**Finding the right density among crystals that contain selenium**

We have 11 crystals that contain selenium to choose from. We want one with a density of 2.934 g/cm³, give or take 0.200 g/cm³. Each candidate is calculated in turn with PET-OMat-S in UPET.

Each candidate comes with a known mean atomic mass, listed here:

| candidate | mean atomic mass (u) |
|---|---|
| LiPSe2 (C2/m) | 49 |
| CuBiSe2 (R-3m) | 108 |
| Ba2VAlSe6 (P4/mmm) | 83 |
| InGeBiSe4 (I-4m2) | 102 |
| Zn2Cd4Se3S3 (P3m1) | 76 |
| Na3SbSeS3 (R3m) | 46 |
| Zn5Se2S3 (C2) | 58 |
| Ge2Sn2TeSe3 (Pmmm) | 93 |
| K3GaSe3 (P2_1/c) | 61 |
| MgPb4SeS4 (Cm) | 106 |
| Cd6SeS5 (Cm) | 76 |

Among crystals that contain selenium, a higher mean atomic mass mostly goes with a higher density, according to earlier results. That helps us pick the next candidate.

First up is CuBiSe2, with a density of 7.920 g/cm³.

We are above the target. So we look for a lower mean atomic mass. Na3SbSeS3, at 46 u, gives 3.059 g/cm³.

So the search ends here, after two runs. This is the crystal we wanted.